## Looking through point defects in crystals that contain carbon for a target change in volume per atom

Here is how I searched the 13 point defects in crystals that contain carbon for one with a change in volume per atom of 13.52 %, to within 0.50 %. Each change in volume per atom was calculated separately with PBEsol in VASP. The following table gives the distance to the site's neighbours of all the candidates, as found in earlier calculations.

```
candidate  crystal structure                                                                defect  mean distance to neighbours (Å)
Nb2PC               P6_3/mmc                                            Sc-doped, cell of 32 atoms                            2.245
ZrTaC2                  R-3m                                             B-doped, cell of 28 atoms                            2.305
Nb3CN2                 P-6m2                                             O-doped, cell of 24 atoms                            2.243
Si3SnC4                 P3m1  Sb-doped, −1.5% biaxial strain in the (0001) plane, cell of 32 atoms                            2.091
Si3C                    R-3m                                                               4.17% P                            2.025
ZrC                 P6_3/mmc                                             B-doped, cell of 32 atoms                            2.325
ZrTaCN                P4/mmm                                             O-doped, cell of 32 atoms                            2.338
W2C                    P-31m                                                              16.7% Ti                            2.100
Si5C                    Imm2                                                               11.1% B                            2.010
TiSi4C5                  R3m                                             P-doped, cell of 40 atoms                            1.840
Ge7SnC4                 P3m1                                                                 25% P                            2.391
TaSiC2                  P3m1                                                              12.5% As                            2.355
Ta3Nb3CN5               P4mm                                                                20% Se                            2.705
```

In earlier results for point defects in crystals that contain carbon, the ones with a larger distance to the site's neighbours mostly have a larger change in volume per atom too, so I picked candidates with that in mind.

The first candidate was Si3C with 4.17% P, with a change in volume per atom of 0.89 %.

Being too low, the result pointed to a crystal with a larger distance to the site's neighbours. That was Ta3Nb3CN5 with 20% Se, at 2.705 Å, with a result of 13.36 %.

This is therefore the crystal the search was meant to find, reached after two runs.